Which strain along [110] under uniaxial stress brings the mean nearest-neighbour distance of Cs2LiMnC6N6 (Fm-3m) to 1.616 Å? We accept results within 0.001 Å. Each run is done with VASP 6.6.1 at the PBE level. Only the settings -3, -2, -1 and 0 % are available for runs.

Run 1 is at 0 % and gives 1.622 Å. The search stands at a value that is too high. It is known that stretching a crystal usually moves its atoms apart. Following that, the next setting is −1 %. It gives 1.616 Å. This value is close enough to the target of 1.616 Å. The search took two runs.